**A search among crystals that contain tin for a given maximum zone-centre phonon frequency without LO shift**

We look among 12 crystals that contain tin for one with a maximum zone-centre phonon frequency without LO shift of 323.5 cm⁻¹, within 10.0 cm⁻¹. The maximum zone-centre phonon frequency without LO shift is calculated for one candidate at a time, with rVV10 in the unnamed plane-wave code. The table lists the mean nearest-neighbour distance of each candidate, taken from earlier calculations.

```
candidate,structure,mean nearest-neighbour distance (Å)
SnO,P4/nmm,2.2671
Ge7SnTe8,Cm,2.8872
NbMo2SnS8,P-6m2,2.5028
Sn4TeS7,P3m1,2.7043
WSnTeS3,P2_1/m,2.5373
NbSnS4,P-6m2,2.5785
SnPbCl4,P4/nmm,2.8078
Sn3TeSe8,R-3m,2.7932
SnBiBr,P3m1,3.1824
Sn4NClF4,Cm,2.1966
Pt2Sn3S10,C2/m,2.5137
SnSe,Cmcm,2.7661
```

For crystals that contain tin, mean nearest-neighbour distance and maximum zone-centre phonon frequency without LO shift mostly move in opposite directions in earlier results. A larger mean nearest-neighbour distance therefore suggests a lower maximum zone-centre phonon frequency without LO shift.

1. The search begins with SnO, which gives 429.2 cm⁻¹.
2. Too high, so a crystal with a larger mean nearest-neighbour distance is tried: NbMo2SnS8, at 2.5028 Å, which gives 412.2 cm⁻¹.
3. This is too high, so a crystal with a larger mean nearest-neighbour distance is next: Sn4TeS7, with 2.7043 Å. It gives 317.4 cm⁻¹.

The tolerance is met. The search is complete after three runs.